In this exercise we look among 14 crystals of space group I-4m2 for one with a band gap of 5.1 eV, within 0.2 eV. The band gap is calculated for one candidate at a time with mBJ in VASP 6.6.1. All calculations start from structures that were relaxed with PBEsol in a previous step.

For each candidate we already know the mean atomic mass, as listed below.

```
candidate,mean atomic mass (u)
In2BP3,56
HfSi2GeO8,36
Zr2TiSiO8,32
GaIn2AsP2,73
Zr2SiPbO8,45
ScTaSiGeO8,38
Zn2HgSe2S,87
ScTaO4,48
In3AsP2,80
SiGeO4,27
Al2InP3,44
Y2TeSe2,93
LuScP2O8,34
Si2GeC3,27
```

The choice of candidates is guided by earlier results for crystals of space group I-4m2, in which a higher mean atomic mass mostly comes with a smaller band gap.

1. The calculation for Zr2TiSiO8, our first candidate, yields 4.5 eV.
2. Since we are below the target, the next candidate should have a lower mean atomic mass. We choose SiGeO4, whose mean atomic mass is 27 u, and get 5.1 eV.

At 5.1 eV, the result for SiGeO4 meets the target of 5.1 eV, and the search is complete after two runs.